# A wanted band gap among crystals that contain gallium

The search is among 13 crystals that contain gallium. The target is a band gap of 1.339 eV, within 0.200 eV. Calculations are made singly, with AM05 in ABINIT 10.8.3. Relaxation of the structures was done beforehand, with PBEsol.

The mean atomic mass is already known for each candidate. It is listed below.

| candidate | mean atomic mass (u) |
|---|---|
| GaInP2 (R3m) | 61.6 |
| Ga4SbAsP2 (Pmm2) | 67.2 |
| AlGaCu2O4 (P-3m1) | 36.0 |
| Al2GaSb3 (P3m1) | 81.5 |
| AlGaInAs3 (P3m1) | 72.7 |
| Al2GaP3 (P3m1) | 36.1 |
| AlGa2In3P6 (P3m1) | 58.1 |
| GaAs (wurtzite) | 72.3 |
| AlGaInSb3 (P3m1) | 96.1 |
| MgZnAl3GaO8 (R3m) | 26.3 |
| Al3GaO6 (R3) | 24.7 |
| Sc3GaO6 (R3) | 30.1 |
| GaInAs2 (R3m) | 83.6 |

For crystals that contain gallium, earlier results indicate that a higher mean atomic mass mostly goes with a smaller band gap. The candidates are chosen with this in mind.

A first calculation is made for GaInP2. It gives 0.705 eV. Too low a value is found. Next comes AlGa2In3P6, whose mean atomic mass is lower, at 58.1 u. The result is 0.797 eV. The result is too low. A lower mean atomic mass is therefore sought. Al2GaP3 is chosen (36.1 u), and it gives 1.494 eV. The crystal sought has therefore been found.